Among crystals that contain aluminium, a crystal with the wanted formation energy

Among 17 crystals that contain aluminium, we look for one whose formation energy comes to -1.190 eV/atom, with a tolerance of 0.050 eV/atom. We compute the formation energy candidate by candidate, using PBEsol in VASP 6.6.1. The table below lists the mean nearest-neighbour distance for each candidate, taken from earlier calculations.

```
candidate       structure  mean nearest-neighbour distance (Å)
TiAl8Ag3             C222                               2.6949
NaMg2AlSe4          I-42m                               2.4918
Sc2AlGa3N6             Cm                               1.9513
AlGa2Cd3As3Se3         Cm                               2.4900
TaAlCoIr             P4mm                               2.5438
Al2RhMo            P4/mmm                               2.6354
AlSn             P6_3/mmc                               2.6662
Al9Ga2InN12          P31m                               1.9078
AlNO4              P3_221                               1.4391
Sc2AlSi2             Immm                               2.5643
AlRu2Mo3           P4/mmm                               2.6946
AlGa2As3            I-4m2                               2.4550
AlGaSe3                Cm                               2.4416
NbAlRhRu             P4mm                               2.6027
ZnAl4Ni              I422                               2.5138
AlIn5P6             P-4m2                               2.5030
Al2InSbAs2           P3m1                               2.5124
```

Earlier results show a trend for crystals that contain aluminium. When their mean nearest-neighbour distance is larger, their formation energy is mostly higher as well, so I let this guide the choice.

We start with Sc2AlGa3N6, whose formation energy comes out at -1.064 eV/atom.

Because the result is too high, we move to a smaller mean nearest-neighbour distance and choose Al9Ga2InN12 (1.9078 Å). Its result is -1.220 eV/atom.

The search stops here, after two runs, because this crystal meets the target closely enough.